Selecting from crystals of three elements by their band gaps

Calculations with B3LYP, carried out in VASP for one candidate after another, are used to find which of 14 crystals of three elements has a band gap of 3.230 eV within 0.090 eV. The crystal structures had been relaxed beforehand with PBEsol. For every candidate the mean atomic mass is known in advance. The values are given below.

| candidate | mean atomic mass (u) |
|---|---|
| Ga3SbAs2 (I-4m2) | 80.1 |
| AlIn2As3 (Imm2) | 80.2 |
| Al4InSb5 (Cm) | 83.2 |
| NaBrF (I4/mmm) | 40.6 |
| AlInAs2 (P-4m2) | 72.9 |
| TlTcO4 (I4_1/a) | 60.9 |
| MgSiN2 (P3m1) | 20.1 |
| Au4NF (P-43m) | 136.8 |
| Ca2FeH6 (Fm-3m) | 15.8 |
| TaVO5 (P2_1/m) | 44.6 |
| ScAlN2 (R-3m) | 25.0 |
| Pb5SeS4 (I-4m2) | 124.3 |
| Sc2InN3 (C2/m) | 41.1 |
| CsPbI3 (P4/mbm) | 144.2 |

Previous results for crystals of three elements indicate that a higher mean atomic mass mostly comes with a smaller band gap. Candidates are chosen with this in mind.

The search starts with ScAlN2. Its band gap is 2.386 eV. With the last value too low, Ca2FeH6 is taken next, as its mean atomic mass (15.8 u) is lower. The calculation yields 4.214 eV. According to a straight line through the two most recent results, the target corresponds to a mean atomic mass of about 20.8 u. Of the crystals not yet calculated, MgSiN2, with 20.1 u, lies nearest, and it gives 3.278 eV. Here the target of 3.230 eV is met, and the crystal in question has been found after three runs.